We calculate the volume per atom of NaF (rock salt) with PBE in VASP 6.6.1 at several values of the share of F replaced by Cl, and stop when it reaches 22.875 Å³ within 0.500 Å³. At present the workflow accepts just the settings 0, 25, 50, 75 and 100 %.

The first result is 21.026 Å³, at 75 %. Too low so far. To learn which way to go, we add a run at 25 %, which gives 16.081 Å³.

By a linear estimate, the target lies at about 94 %. The run at 100 %, the nearest available setting, gives 23.071 Å³. This falls within the tolerance, which completes the search in three runs.

The table below lists all runs described above, in the order in which we made them.

```
share replaced (%)  volume per atom (Å³)
75                                21.026
25                                16.081
100                               23.071
```